Using PBE+D3(BJ) in CP2K, we calculate the electron affinity of 11 films with (11-20) faces one by one until a value of 3.98 eV, within 0.06 eV, is found. The crystal structures had been relaxed with PBEsol before these calculations. The table below lists the band gap of the candidates, as obtained in earlier calculations.

| candidate | crystal structure | film | band gap (eV) |
|---|---|---|---|
| Ga4InSbAs4(11-20) | R3m | 8.3 Å | 0.913 |
| Si4Ge2SnC3(11-20) | P3m1 | 3.5 Å | 0.774 |
| AlBN2(11-20) | P3m1 | 5.7 Å | 2.300 |
| AlGaO3(11-20) | R3c | 9.8 Å | 2.265 |
| ZnS(11-20) | wurtzite | 7.6 Å | 2.795 |
| MgGeN2(11-20) | P3m1 | 8.0 Å | 0.821 |
| Al2In3Sb4As(11-20) | R3m | 8.9 Å | 0.828 |
| Al2Ga2SbAs3(11-20) | R3m | 10.2 Å | 0.522 |
| MgZnO2(11-20) | R3m | 8.1 Å | 1.930 |
| Zn2SeS(11-20) | R3m | 5.8 Å | 2.196 |
| NaLiCl2(11-20) | R-3m | 5.6 Å | 4.282 |

For films with (11-20) faces, earlier results indicate that the electron affinity is mostly smaller when the band gap is larger. The search makes use of this.

1. For MgZnO2(11-20), the first candidate, the electron affinity comes out as 3.65 eV.
2. The value falls short of the target, so we turn to a smaller band gap and calculate Ga4InSbAs4(11-20) (0.913 eV), which yields 3.78 eV.
3. The result lies below the target. Moving to a smaller band gap, we calculate Si4Ge2SnC3(11-20) (band gap 0.774 eV) and find 4.22 eV.
4. With the result above the target, we continue with Al2In3Sb4As(11-20), whose band gap is larger at 0.828 eV. It gives 3.89 eV.
5. With the result below the target, we continue with MgGeN2(11-20), whose band gap is smaller at 0.821 eV. It gives 4.16 eV.

The search ends here without a match for the target of 3.98 eV. The results obtained so far, read alongside the guiding rule, indicate that the wanted crystal should have a band gap between 0.821 eV and 0.828 eV. No candidate that remains untried has a band gap in this interval. Of the crystals computed, Al2In3Sb4As(11-20) came closest, with a value of 3.89 eV.